Which of 12 crystals that contain zinc has a band gap of 1.35 eV, within 0.06 eV? Candidates are calculated one at a time with LDA (VWN) in FLEUR. Before these calculations, each structure was relaxed with PBEsol. Each candidate is listed with its known mean atomic mass:

<table>
<tr><th>candidate</th><th>structure</th><th>mean atomic mass (u)</th></tr>
<tr><td>Zn2SeS</td><td>P-4m2</td><td>60</td></tr>
<tr><td>ZnSiN2</td><td>P3m1</td><td>30</td></tr>
<tr><td>Mg2ZnCdO4</td><td>P-4m2</td><td>36</td></tr>
<tr><td>Zn2SO</td><td>P-4m2</td><td>45</td></tr>
<tr><td>CaZnAsI</td><td>Pmm2</td><td>77</td></tr>
<tr><td>ZnPbTe2</td><td>I4/mcm</td><td>132</td></tr>
<tr><td>YZn</td><td>CsCl type</td><td>77</td></tr>
<tr><td>SrZn5</td><td>P6/mmm</td><td>69</td></tr>
<tr><td>ZrZn3</td><td>P6_3/mmc</td><td>72</td></tr>
<tr><td>ZnNi</td><td>P4/mmm</td><td>62</td></tr>
<tr><td>ZnSiO3</td><td>R32</td><td>28</td></tr>
<tr><td>ZnIn2S4</td><td>spinel</td><td>60</td></tr>
</table>

For crystals that contain zinc, the band gap is mostly smaller where the mean atomic mass is higher, according to earlier results. The next candidate is chosen on this basis.

Run 1: ZnNi, giving 0.00 eV. To raise the result, ZnSiO3 is tried, with a lower mean atomic mass of 28 u. It gives 3.25 eV. The last two results give a linear estimate of about 48 u for the mean atomic mass, so Zn2SO, at 45 u, is next. It gives 0.46 eV. A straight line through the last two results puts the target at a mean atomic mass of about 40 u. Of the remaining candidates, Mg2ZnCdO4 comes nearest (36 u) and gives 1.32 eV. This crystal is the one sought, and the search ends.